For Ba2TiPbO6 (Amm2), which strain along [100] under uniaxial stress brings the minimum direct gap to 2.17 eV, give or take 0.03 eV? We find out by running r2SCAN+rVV10 in the unnamed plane-wave code. Calculations can be done at -4.5, -3, -1.5 and 0 % and at no other settings.

Starting at 0 %, we obtain 1.65 eV. We started at the edge of the range and landed too low. From here the search can only go one way, so we try −1.5 %. This gives 1.87 eV. From a linear estimate, the target should lie near −3.5 %. The closest setting available is −3 %, giving 2.11 eV. Closer, but short of the target, so the next run is at −4.5 %, a bit further. Result: 2.25 eV. Neither −4.5 % nor −3 % gives a result within the tolerance, although the target of 2.17 eV lies between them. Of the two, −3 % comes closest with 2.11 eV. Drawing a straight line between the two results, we would reach the target at about −3.6 %.

For reference, every run from this section is collected in the following table, from first to last.

```
strain (%)	minimum direct gap (eV)
0	1.65
-1.5	1.87
-3	2.11
-4.5	2.25
```